Which of 9 crystals of four elements has a volume per atom of 13.59 Å³, within 0.40 Å³? The volume per atom is calculated for one candidate at a time, with PBEsol in VASP 6.6.1.

Already available for all candidates: the mean atomic mass.

| candidate | structure | mean atomic mass (u) |
|---|---|---|
| AlInCu2Se4 | I-4 | 73 |
| Nb4AlSiN2 | P-6m2 | 57 |
| NiCu2Ag3Sb2 | Amm2 | 94 |
| In2B3Sb3As2 | Cm | 78 |
| Ga4Sb2AsP | P-42m | 79 |
| La2Ti3PdO10 | I-4m2 | 43 |
| La3Al2FeO9 | P4/mmm | 45 |
| Ba2VBiO6 | I4/m | 63 |
| KZr2FeO6 | P4/mmm | 37 |

The search relies on earlier results for crystals of four elements. In these, the volume per atom is mostly larger where the mean atomic mass is higher. Candidate 1 is NiCu2Ag3Sb2. The calculated volume per atom is 16.33 Å³. The result is above the target. Ga4Sb2AsP has a lower mean atomic mass (79 u) and is tried next. It gives 24.80 Å³. The rule of thumb fails for Ga4Sb2AsP. Other factors besides the mean atomic mass matter. The search continues. KZr2FeO6 follows, as its mean atomic mass of 37 u is lower and the last result was too high. The result is 13.44 Å³. This is the crystal the search was for. The search ends.